We seek the share of In replaced by Ti that brings the lattice parameter a of In2O3 (R-3c) to 5.572 Å. The tolerance is 0.020 Å. Calculations use PBE in VASP 6.6.1. Calculations are available only at 0, 25, 50, 75 and 100 %.

We start at 25 %. This gives 5.519 Å. The value lies below the target. A second run, at 0 %, gives 5.581 Å and shows the direction. This value is close enough to 5.572 Å. The search is complete after two runs. An interpolation between the runs places exactly 5.572 Å at about 3.6 %.